The aim of this part of the work was to locate the biaxial strain in the (100) plane for which the density of WMo3Se6S2 (Cm) equals 7.636 g/cm³ within a tolerance of 0.030 g/cm³. The calculations were carried out with PBE+D3(BJ) in the unnamed plane-wave code. Since runs are possible only at -4.5, -3, -1.5 and 0 %, the answer is restricted to these values.

At 0 %, the initial run gives 7.277 g/cm³. It is known that stretching a crystal usually lowers its density. As the current result was too low, this pointed to -1.5 % as the next setting, and the run there gave 7.455 g/cm³. A straight line through the last two results reaches the target at about -3.0 %. The nearest available setting is -3 %, which gives 7.640 g/cm³. This is close enough to the target of 7.636 g/cm³ to fall within the tolerance, which ended the search.